**A search of crystals that contain germanium by volume per atom**

This section searches 11 crystals that contain germanium for one with a volume per atom of 25.2 Å³. A deviation of 0.5 Å³ is allowed. Each candidate is calculated separately with r2SCAN+D3(BJ) in GPAW.

For all candidates, the mean atomic mass is already available. The following table lists it.

| candidate | mean atomic mass (u) |
|---|---|
| GeO2 (P6_322) | 35 |
| GeC (rock salt) | 42 |
| Ga4SiGeSe2 (I-4) | 67 |
| GeSnSe3S (Pm) | 77 |
| SiGe3C4 (P-43m) | 37 |
| GeSn2Se6 (P-31m) | 87 |
| GeS2 (Ibam) | 46 |
| GePBr (P6_3mc) | 61 |
| TaGe2Sb (P3m1) | 112 |
| GeC (zinc blende) | 42 |
| GeC (wurtzite) | 42 |

The choice of candidate follows earlier results. For crystals that contain germanium, the mean atomic mass and the volume per atom mostly rise together. The first candidate is GeSnSe3S. Its volume per atom comes out as 23.6 Å³. This result is too low. So the next candidate should have a higher mean atomic mass. I chose GeSn2Se6, with a mean atomic mass of 87 u. It gives 25.2 Å³. The result lies within the tolerance. This crystal is the answer, found after two runs.